**Finding a set volume per atom among crystals of space group Imm2 that contain selenium**

Target: a volume per atom of 33.55 Å³, within 0.40 Å³. Candidates: 11 crystals of space group Imm2 that contain selenium. Each is calculated in turn with r2SCAN in the unnamed code.

The table lists the mean atomic mass of all candidates, known beforehand.

| candidate | mean atomic mass (u) |
|---|---|
| Zn5Hg2Te6Se | 112.33 |
| ZnCd2Se3 | 87.85 |
| Zn3SeS2 | 56.54 |
| ZnCd3SeS3 | 72.22 |
| Zn3Te2Se | 88.39 |
| Mg3SeS2 | 36.00 |
| Hg3Te2Se | 155.99 |
| Cd3Te2Se | 111.90 |
| ZnCdHgSe3 | 102.55 |
| Mg5Hg2Te6Se | 97.66 |
| MgSn2Pb2Se5 | 107.10 |

In earlier data on crystals of space group Imm2 that contain selenium, candidates whose mean atomic mass is higher mostly also have a volume per atom that is larger. The next pick relies on this.

Mg5Hg2Te6Se is calculated first. It gives 33.06 Å³. The result is below the target. ZnCdHgSe3 has a higher mean atomic mass (102.55 u) and is tried next. It gives 26.89 Å³. The rule of thumb fails for ZnCdHgSe3. Its result lies further from the target. Other things than the mean atomic mass matter too. Search continues. Because the result is too low, Hg3Te2Se is calculated next. Its mean atomic mass of 155.99 u is higher, and it yields 33.44 Å³. This crystal meets the target. Done.